The aim of this part of the work was to locate the biaxial strain in the (0001) plane for which the density of ZnCo3Si5 (P3m1) equals 5.36 g/cm³ within a tolerance of 0.01 g/cm³. The calculations were carried out with PET-OMAD-S in UPET. Since runs are possible only at 0, +1.2, +2.4 and +3.6 %, the answer is restricted to these values.

An initial calculation at 0 % yields 5.51 g/cm³.
It is known that stretching a crystal usually lowers its density. As the current result was too high, this pointed to +2.4 % as the next setting, and the run there gave 5.36 g/cm³.
At +2.4 %, the value of 5.36 g/cm³ meets the target of 5.36 g/cm³, after two runs in total.